The question is which biaxial strain in the (111) plane gives Cd4Te3Se (P-43m) an in-plane stress of 1.47 GPa, allowing 0.30 GPa. It is settled by Stillinger-Weber calculations in LAMMPS 22 Jul 2025. Calculations are available only at the following settings: -3, -1.5, +1.5 and +3 %.

The search begins at -1.5 %, with a result of -1.37 GPa. So far the result is too low, and more stretching needs more tensile stress. The search therefore moves to +1.5 %, which gives 1.26 GPa. Here the result is close enough to 1.47 GPa to fall within the tolerance, which ends the search.